I look among 14 crystals of space group Imm2 for one with a minimum direct gap of 1.849 eV within 0.100 eV, calculating each candidate in turn with r2SCAN in VASP 6.6.1.

The table gives the volume per atom of each candidate, taken from earlier calculations.

| candidate | volume per atom (Å³) |
|---|---|
| Al2BAsP2 | 18.062 |
| CsRbSnI5Cl | 43.562 |
| AlGa2N3 | 11.081 |
| LaAl2BiO6 | 10.964 |
| CsRbSnI5F | 43.597 |
| CsRbSnI5Br | 43.978 |
| LuScAlN3 | 11.194 |
| B3SbAs2 | 15.105 |
| ScGaCu2O4 | 11.917 |
| LaScAl2O6 | 10.270 |
| Ta3N5 | 11.532 |
| SrSn6N8 | 18.630 |
| B3SbAsP | 14.357 |
| Hg2SiH2O5 | 14.412 |

Earlier results for crystals of space group Imm2 show that those with a larger volume per atom mostly have a smaller minimum direct gap. I used this to choose among the candidates.

For CsRbSnI5Cl, the first candidate, I get 0.640 eV.

The result is too low. I move to a smaller volume per atom and try Al2BAsP2 (18.062 Å³), which gives 1.720 eV.

A linear estimate from the last two results points to a volume per atom near 15.016 Å³. The closest remaining candidate is B3SbAs2, at 15.105 Å³, which gives 1.569 eV.

The result for B3SbAs2 moved away from the target, against the rule of thumb, so the volume per atom is not all that counts. I continue the search. Since the value is below the target, I choose ScGaCu2O4, whose volume per atom is smaller at 11.917 Å³. Its result is 1.796 eV.

This is the crystal I was looking for.